### Finding the biaxial strain in the (001) plane that gives MgMn2Se3 (Cmcm) a chosen band gap

At which biaxial strain in the (001) plane does the band gap of MgMn2Se3 (Cmcm) come to 0.88 eV, within 0.02 eV? This is answered with PBEsol in CP2K. The structures used here come from an earlier relaxation with PBE. The available runs are limited to -1.5, 0, +1.5 and +3 %.

At 0 %, the first run gives 0.72 eV. This is below the target. A second run, at +3 %, is needed to find the direction. It gives 0.92 eV.

The target lies between the results at 0 % and +3 %. So the next run is at +1.5 %, between the two. It gives 0.83 eV. The settings +1.5 % and +3 % are neighbours. The target of 0.88 eV lies between their results. Neither result is within the tolerance. The closest is +3 %, with 0.92 eV. A straight line between the two results reaches the target at about +2.3 %.

All runs described above are collected in the following table. They appear in the order of calculation.

```
strain (%)	band gap (eV)
0	0.72
3	0.92
1.5	0.83
```